Lattice parameter c of H11C23S2O2F5 (P-1) as a function of pressure

At what pressure does H11C23S2O2F5 (P-1) have a lattice parameter c of 11.968 Å, within 0.010 Å? Calculations with rVV10 in the unnamed plane-wave code answer this. Calculations are available only at the following settings: 0, 0.5, 1, 1.5 and 2 GPa.

The first run, at 0 GPa, gives 12.360 Å. It is known that pressure usually shortens the lattice parameters. With the current value too high, the next run uses 1 GPa and yields 12.106 Å. A straight line through the last two runs reaches the target at about 1.54 GPa. The nearest available setting is 1.5 GPa, which gives 12.003 Å. Moving further in the same direction, to 2 GPa, gives 11.937 Å. Between 1.5 GPa and 2 GPa, which are neighbours among the available settings, the result passes through 11.968 Å, yet neither run lands within the tolerance. The search ends with 2 GPa as the closest, at 11.937 Å. Interpolating linearly gives about 1.77 GPa.